# Matching a target density within a set of crystals of space group I4_1/amd

Which of 13 crystals of space group I4_1/amd has a density of 7.528 g/cm³, within 0.200 g/cm³? To find out, we calculate the density for one candidate after another with PET-MAD-S 1.6 in UPET 0.3.1.

For guidance, the table below gives the known mean atomic mass of each candidate.

```
candidate	mean atomic mass (u)
LiAg	57.4
TaGaO4	52.4
ZrTiO4	33.8
Ti2N	36.6
RuO2	44.4
SrWO4	55.9
V2H	34.3
BaAg4N2	85.3
Si	28.1
ScAuSe2	100.0
Si2C	22.7
MoB	53.4
CuCl	49.5
```

Since earlier results for crystals of space group I4_1/amd show that those with a higher mean atomic mass mostly have a higher density, we let the mean atomic mass guide which candidate comes next.

For CuCl, the first candidate, the calculation yields 3.948 g/cm³.

Because the result is too low, we choose ScAuSe2 next, whose mean atomic mass of 100.0 u is higher. Its value is 7.402 g/cm³.

This is the crystal we were looking for, so the search ends here, after two runs.